## Determination of the biaxial strain in the (100) plane at which SiO2 (rutile) attains a specified mean nearest-neighbour distance

Calculations with PBEsol in the unnamed plane-wave code are used to establish the biaxial strain in the (100) plane that gives SiO2 (rutile) a mean nearest-neighbour distance of 1.776 Å, to within 0.001 Å. No settings other than -1, -0.5, 0, +0.5 and +1 % are available for runs.

The initial run is carried out at −1 % and gives 1.755 Å. So far the value is too low. It is known that stretching a crystal usually moves its atoms apart, and the search is therefore moved to 0 %, where 1.766 Å results.

A linear estimate from the last two results places the target near +0.91 %. The closest setting available is +1 %, which yields 1.776 Å. The result agrees with the target, 1.776 Å, to within the tolerance. The search is therefore stopped.